We look for the biaxial strain in the (100) plane at which Zr2Ti2Si3Ge (Pm) has a density of 5.782 g/cm³. A deviation of up to 0.010 g/cm³ is accepted. Each run is an LDA calculation with CP2K. Runs can be done at -1.2, 0, +1.2 and +2.4 % and nowhere else. Any answer has to come from one of these settings.

We start at 0 %. The result is 5.694 g/cm³.

The search stands at a value that is too low. It is known that stretching a crystal usually lowers its density. Following that, the next setting is −1.2 %. It gives 5.777 g/cm³. This matches 5.782 g/cm³ within the tolerance. No further runs are needed.